Target: a mean nearest-neighbour distance of 2.0234 Å for ScZn4InO7 (P6_3/mmc), within 0.0005 Å. Setting: biaxial strain in the (0001) plane. Method: PBE in VASP. Calculations are available only at 0, +1, +2 and +3 %.

The first run, at 0 %, gives 2.0122 Å. The current result is too low. It is known that stretching a crystal usually moves its atoms apart. The search therefore moves to +1 %, which gives 2.0168 Å. The last two runs suggest, by a straight line, about +2.4 %. The closest setting we can use is +2 %. It yields 2.0223 Å. The last step went the right way but not far enough. The next run, at +3 %, gives 2.0247 Å. Between the neighbouring settings +2 % and +3 %, the result passes through the target of 2.0234 Å. Neither setting is within the tolerance. The nearest result is 2.0223 Å at +2 %. By linear interpolation, the target would be reached at about +2.5 %.